# Finding the biaxial strain in the (010) plane that gives Ag2HgSiTeSe3 (Cm) the desired in-plane stress

Calculations with HSE06 in VASP were used to determine at which biaxial strain in the (010) plane the in-plane stress of Ag2HgSiTeSe3 (Cm) comes to −0.66 GPa, within 0.10 GPa. Runs are available at -1.5, -0.75, +0.75 and +1.5 % and at no other settings, which means the setting in question can only be one of these.

The search begins at −1.5 %, where the result is −1.16 GPa. It is known that more stretching needs more tensile stress. With the current value too low, this pointed the search toward +0.75 %, and the run there gave 0.58 GPa. Drawing a straight line through the two most recent points puts the target at roughly −0.85 %, and the run at −0.75 %, the nearest available setting, yields −0.59 GPa. The result is within the tolerance of the target, which concludes the search.